The question addressed was at which biaxial strain in the (0001) plane the band gap of In4Te2SeS (P3m1) attains 0.3 eV, within 0.1 eV. It was answered by HSE06@PBE calculations performed with GPAW 26.7.0. Prior to these calculations, the structures were relaxed with PBE+D3(BJ). Runs are available at -1.5, -0.75, 0, +0.75 and +1.5 % only.

The starting point was −0.75 %, for which 0.9 eV was found. With the value above the target and only one run available, a second point was required. At +0.75 %, 0.6 eV was obtained. A linear estimate from the two most recent runs gives about +2.25 %. Since +1.5 % is the nearest available setting, it was used. The result was 0.3 eV. The target of 0.3 eV is thus met within the tolerance, and the search is ended after three runs.